Calculations with GFN1-xTB, run in tblite, are used here to find which of 10 crystals that contain silicon has a volume per atom of 25.363 Å³, within a tolerance of 0.600 Å³, testing one candidate at a time.

The following table shows the mean atomic mass of each candidate, a property available before the search begins.

| candidate | structure | mean atomic mass (u) |
|---|---|---|
| SiSn2 | Imma | 88.5 |
| Si12SnPbC2 | R3m | 42.9 |
| NbSi3Ge2C2 | Cm | 43.3 |
| SiGe4Sn5 | R3m | 91.2 |
| Si9GeC2 | P3m1 | 29.1 |
| Si7Ge3Sn4 | R3m | 63.5 |
| Si3GeC4 | Pm | 25.6 |
| Si6PbC7 | I-4m2 | 32.8 |
| CoSi | rock salt | 43.5 |
| SiGe5Sn2 | Aem2 | 78.6 |

Among crystals that contain silicon, a higher mean atomic mass has mostly gone together with a larger volume per atom in earlier results, and the search makes use of this.

The first candidate is Si9GeC2, whose volume per atom comes out at 18.687 Å³. The last result lies below the target, which calls for a higher mean atomic mass. The candidate Si7Ge3Sn4, at 63.5 u, yields 25.367 Å³. The value now falls within the accepted range around the target, so this is the crystal the search was after.